## Solving for the pressure at which Zr2TiO6 (Immm) reaches a target maximum zone-centre phonon frequency without LO shift

The question is at which pressure the maximum zone-centre phonon frequency without LO shift of Zr2TiO6 (Immm) reaches 647 cm⁻¹. A tolerance of 2 cm⁻¹ is allowed. Calculations with MACE-MPA-0 in MACE 0.3.16 answer it. The available settings are 0, 1.5, 3 and 6 GPa. No others can be used.

First run: at 0 GPa, the value is 632 cm⁻¹.
An extreme setting was tried first. The value there is too low. Only one direction is left open. Setting 1.5 GPa is run next. It yields 637 cm⁻¹.
The direction was right, the step too short. We go on to 3 GPa. The value is 642 cm⁻¹.
Right direction, too small a step. The next run goes further, to 6 GPa. It returns 651 cm⁻¹.
The search ends without a match. Neighbouring settings 3 GPa and 6 GPa bracket the target 647 cm⁻¹. Both results lie outside the tolerance. Setting 6 GPa comes closest, with 651 cm⁻¹. Interpolating between the two gives about 4.7 GPa.